## Screening crystals of four elements for a chosen band gap

Which of 10 crystals of four elements has a band gap of 1.612 eV, within 0.100 eV? We answer this one candidate at a time. Each calculation uses PBE in CP2K. The crystal structures were relaxed beforehand with PBEsol. The mean atomic mass is known for all candidates. The table gives it.

```
candidate	mean atomic mass (u)
Nb4VC2N3 (Cm)	48.9
TaNbCu6Te8 (P-42m)	104.7
La2YAlO6 (P4/mmm)	49.0
SrY2TiO6 (R32)	40.9
Zr2Hf3C4N (Cm)	78.0
ScPb2BiS6 (Fm-3m)	86.1
BaPd2SbP (Cmm2)	100.6
ScAl3B2N6 (P1)	19.3
MgZnCd2O4 (Pm)	47.3
Li2TaSbO6 (R-3)	41.3
```

Among crystals of four elements, a higher mean atomic mass mostly goes with a smaller band gap. Earlier results show this. We use it to pick the next candidate.

1. Zr2Hf3C4N is calculated first. Its band gap is 0.000 eV.
2. The value falls short of the target. We pick a lower mean atomic mass. SrY2TiO6 has 40.9 u and yields 2.221 eV.
3. The last two results define a straight line. It reaches the target at a mean atomic mass of roughly 51.1 u. The nearest candidate left is La2YAlO6, at 49.0 u, which gives 1.655 eV.

The result meets 1.612 eV. So this crystal is the answer.